## Finding the pressure at which Ni4Si3Ge (Pm) reaches a target density

Target: a density of 6.71 g/cm³ for Ni4Si3Ge (Pm), with a tolerance of 0.03 g/cm³. We vary the pressure and calculate each case with PBE in CP2K 2026.2. Any run has to use one of 0, 4, 8 and 16 GPa. Settings in between are not available.

Run one, at 16 GPa: 6.98 g/cm³.

The value so far is too high. Since pressure raises the density, the next setting to try is 8 GPa, and it gives 6.71 g/cm³.

That lands within the tolerance around the target 6.71 g/cm³, and we stop.